The question for C4S3Cl4 (P-1) is at which pressure its lattice parameter b reaches 7.42 Å, within 0.02 Å. We answer it with HSE06+D3(BJ) calculations in the unnamed code. The available settings are 0, 1.5, 3 and 4.5 GPa, and any answer must come from this list.

The search begins at 3 GPa, with a result of 7.48 Å. Our current value was too high. Physics helps here: pressure usually shortens the lattice parameters. That fixes the side of the next setting, 4.5 GPa, and the run there gave 7.37 Å. Settings 3 GPa and 4.5 GPa sit next to each other and their results enclose the target of 7.42 Å. Neither is close enough to count. The nearer one is 4.5 GPa, which gave 7.37 Å. Drawing a straight line between the two results, the target would be met at roughly 3.8 GPa.